Using PET-OMAD-S in UPET, we calculate the formation energy of 12 crystals that contain aluminium one by one until a value of -0.7689 eV/atom, within 0.0600 eV/atom, is found.

Each candidate's mean atomic mass is available beforehand and is shown below.

```
candidate   structure  mean atomic mass (u)
AlGa2N3         P-3m1                 34.74
Al3SbP2          P3m1                 44.11
AlCu7            P2/m                 58.98
TiAlWSn3           Cc                102.47
Al3Cu3Ir2        P3m1                 82.00
ScAlN2       I4_1/amd                 24.99
Al2GaPN2           Cm                 30.45
AlIn2As2P        P3m1                 72.91
YAl3Ga2N6        P3m1                 32.78
TiNbAl2Ru4     P4/mmm                 74.88
Y3Sc2Al3N8         Cm                 34.35
LaAl4          I4/mmm                 49.37
```

Earlier results for crystals that contain aluminium show a tendency for the formation energy to be higher when the mean atomic mass is higher. This is used to guide the selection. We start with LaAl4, which gives -0.2466 eV/atom. With the result above the target, we continue with ScAlN2, whose mean atomic mass is lower at 24.99 u. It gives -1.6229 eV/atom. The last two results define a straight line that reaches the target at a mean atomic mass of about 40.12 u. The nearest candidate still available is Al3SbP2, with 44.11 u, and its result is -0.3562 eV/atom. A straight line through the last two results puts the target at a mean atomic mass of about 37.88 u. Of the crystals left, AlGa2N3 comes nearest, with 34.74 u, and gives -0.5684 eV/atom. From the last two results, a linear estimate suggests a mean atomic mass of about 25.89 u. We therefore calculate Al2GaPN2, whose mean atomic mass of 30.45 u is the closest left, and obtain -0.7804 eV/atom. This crystal is therefore the one that was sought, and the search ends after five runs.